### Searching crystals that contain silver for a given maximum zone-centre phonon frequency without LO shift

We're looking among 11 crystals that contain silver for one with a maximum zone-centre phonon frequency without LO shift of 207.66 cm⁻¹, to within 8.00 cm⁻¹. We work through them one by one, using PBE in the unnamed code. For each candidate, the mean nearest-neighbour distance is already known from earlier calculations, as shown in the table.

| candidate | structure | mean nearest-neighbour distance (Å) |
|---|---|---|
| ScAg2 | I4/mmm | 2.930 |
| AgO | P4_2/mmc | 2.155 |
| CsAgAuCl3 | Ama2 | 2.662 |
| Rb5AgSe3 | P-62m | 3.101 |
| Ti2CuAg | P4mm | 2.703 |
| LaAl3Ag | I4mm | 2.715 |
| NiAg | P4/mmm | 2.711 |
| MnAg2Sn | Heusler | 2.901 |
| In2Ag2IBr2Cl | P4mm | 2.895 |
| AgI | wurtzite | 2.870 |
| La2MgCdAg4 | P4/mmm | 3.136 |

Looking at earlier results for crystals that contain silver, we see that a larger mean nearest-neighbour distance usually comes with a lower maximum zone-centre phonon frequency without LO shift. That tells us where to look.

We begin with LaAl3Ag and get a maximum zone-centre phonon frequency without LO shift of 323.09 cm⁻¹. Too high. Next is ScAg2, whose mean nearest-neighbour distance is larger at 2.930 Å, and it gives 203.22 cm⁻¹. So the search stops here: this crystal is the one, found after two runs.